The goal is an ionisation energy of 4.554 eV for Si3Sn (R3m), with a tolerance of 0.020 eV. We vary the thickness of a hydrogen-capped film with (11-20) faces and calculate each case with PBE in GPAW. Not every setting can be computed. The runs are limited to 6.1, 8.1, 10.2 and 12.2 Å.

The first run, at 8.1 Å, gives 4.696 eV. The result is too high, but one point alone does not show the direction. A second run at 6.1 Å gives 4.844 eV. The direction was wrong. A run on the opposite side, at 12.2 Å, gives 4.544 eV. We are now within the tolerance, and the search is complete.